# Biaxial strain in the (001) plane as a control parameter for the strain normal to the plane of PbSe (rock salt)

The aim was to identify the biaxial strain in the (001) plane at which PbSe (rock salt) has a strain normal to the plane of -0.21 %, within 0.04 %. To this end, r2SCAN calculations were carried out with VASP. Runs can be performed only at the settings -2, -1, +1 and +2 %, and no intermediate values are accessible.

The search was started at -1 %, where 0.21 % was found.

The value obtained so far was too high. Since a crystal that is stretched in a plane usually gets thinner across it, the search moved to +1 %, which gave -0.21 %.

The target of -0.21 % is thus met within the tolerance, and the search was concluded after two runs.